Search among crystals of two elements for a target Young's modulus

Target: a Young's modulus of 62.3 GPa, within 10.0 GPa. Candidates: 12 crystals of two elements. Method: PBE in VASP, one candidate per run. Known values of the volume per atom, from previous calculations, for all candidates:

| candidate | structure | volume per atom (Å³) |
|---|---|---|
| MnRu | CsCl type | 13.380 |
| Si9C | I-4 | 17.898 |
| AlSb | Cmcm | 24.055 |
| Ag2Cl | CdI2 type | 19.936 |
| TiO2 | P4_2/mnm | 10.679 |
| NiPt2 | fluorite | 15.952 |
| CdSb2 | Pna2_1 | 37.150 |
| SiC3 | P-4m2 | 8.076 |
| NiPd | WC type | 13.401 |
| GeSe | R3m | 23.659 |
| HgTe | P3_121 | 33.747 |
| TaN | wurtzite | 13.154 |

Among crystals of two elements, a larger volume per atom has mostly gone with a lower Young's modulus in earlier results. The search uses this as a guide. First, NiPd is calculated. Result: 137.8 GPa. This is too high, so the next candidate has a larger volume per atom: Si9C, with 17.898 Å³. It gives 178.2 GPa. With Si9C, the value moved away from the target instead of toward it. The volume per atom is only a rough guide. The search proceeds. Since the value is above the target, the search moves to a larger volume per atom. AlSb, at 24.055 Å³, yields 64.3 GPa. The crystal meets the criterion, so no further candidate is needed. Total: three runs.